The lattice parameter a of Sb (R-3m) should come to 4.285 Å, within 0.004 Å. The question is which pressure achieves this. Runs with PBEsol in Quantum ESPRESSO 7.5 are used to find out. Only 0, 1, 2, 3 and 4 GPa can be used. Other settings are not available for runs.

The search starts at 0 GPa. The result is 4.324 Å. The value so far is too high. It is known that pressure usually shortens the lattice parameters. The next setting is therefore 2 GPa. It gives 4.286 Å. The result meets the target of 4.285 Å within the tolerance. The search stops after two runs.